Sb2Te2Se (single layer): search over strain along a shortest lattice vector under uniaxial stress for a target band gap

Question for this entry: at which strain along a shortest lattice vector under uniaxial stress does the band gap of Sb2Te2Se (single layer) come to 0.63 eV (within 0.01 eV)? I answer it with PBE runs in VASP. I can only run the calculations at 0, +1, +2 and +3 %.

I started at +1 % and got 0.60 eV. That falls short of the target. I needed a second point to see the direction and took +3 %: 0.43 eV. The last step went the wrong way, so I went to 0 %, on the other side. It gives 0.63 eV. Good enough: the result is within tolerance, and I made three runs in total.